# A search over crystals that contain oxygen for a chosen heat capacity at 300 K

In this exercise we look among 14 crystals that contain oxygen for one with a heat capacity at 300 K of 23.00 J/(K·mol of atoms), within 0.20 J/(K·mol of atoms). The heat capacity at 300 K is calculated for one candidate at a time with PET-OMAD-S in UPET. For every candidate the volume per atom is known from earlier calculations, and the table below summarises these values.

\begin{tabular}{lrr}
\hline
candidate & structure & volume per atom (Å³) \\
\hline
YPO4 & I4\_1/amd & 11.883 \\
TiCd2SnO6 & R3 & 12.398 \\
CoAgO2 & P6\_3/mmc & 10.685 \\
TaO & Pm-3m & 12.234 \\
BeSO4 & I-4 & 11.938 \\
LiNbO3 & R-3 & 11.027 \\
CaMgC2O6 & R-3 & 10.625 \\
BaO & zinc blende & 25.690 \\
NbGaO4 & P2/c & 10.606 \\
WPbO4 & I4\_1/a & 14.847 \\
CdTiO3 & R-3 & 11.727 \\
SrW2PbO8 & I-4 & 14.638 \\
GaCuO2 & P6\_3/mmc & 10.909 \\
GaAgO2 & R-3m & 11.929 \\
\hline
\end{tabular}

The choice of candidates is guided by earlier results for crystals that contain oxygen, in which a larger volume per atom mostly comes with a higher heat capacity at 300 K.

The first candidate is BeSO4, and the calculation gives 14.40 J/(K·mol of atoms).

That falls short of the target, so we move to BaO, which has a larger volume per atom of 25.690 Å³. The calculation gives 23.09 J/(K·mol of atoms).

This matches the target of 23.00 J/(K·mol of atoms), so the search stops after two runs.